**Finding the biaxial strain in the (010) plane that gives W3MoO12 (Pmmm) a target in-plane stress**

This search looks for the biaxial strain in the (010) plane that brings the in-plane stress of W3MoO12 (Pmmm) to -3.0 GPa within 0.7 GPa, using UPET with PET-MAD-S 1.6. Only the following settings are available for runs: -1.6, -0.8, +0.8 and +1.6 %.

To begin, we calculate at +1.6 %. The result is 6.0 GPa.

The result so far is too high. Since more stretching needs more tensile stress, the next run moves to -0.8 %, which gives -3.4 GPa. Since the value is within the tolerance, the workflow stops at this point.